Target: a maximum zone-centre phonon frequency without LO shift of 127.3 cm⁻¹, within 20.0 cm⁻¹, among 10 crystals of space group P-3m1. Each candidate is calculated separately with PBE in the unnamed plane-wave code.

For each candidate, the volume per atom from earlier calculations is as follows.

```
candidate   volume per atom (Å³)
Zr2HfS6                    20.38
Al3Ni2                     13.89
AlGaCu2O4                  10.80
Cu3IBr2                    21.09
Cs2RbPb3I9                 52.16
Zr3Al2W3C4                 13.85
Ti3Al2W3C4                 12.39
ZrWN2                      11.17
Hf3Al2W3C4                 13.61
Ni2Pd                      12.61
```

In earlier results for crystals of space group P-3m1, volume per atom and maximum zone-centre phonon frequency without LO shift mostly move in opposite directions, with a larger volume per atom corresponding to a lower maximum zone-centre phonon frequency without LO shift. Candidates are chosen accordingly.

The first candidate is Zr2HfS6. Its maximum zone-centre phonon frequency without LO shift comes out as 268.0 cm⁻¹. The result is too high. Cu3IBr2, with a larger volume per atom of 21.09 Å³, follows and gives 125.2 cm⁻¹. This is within the tolerance of the target, so this crystal is the one sought.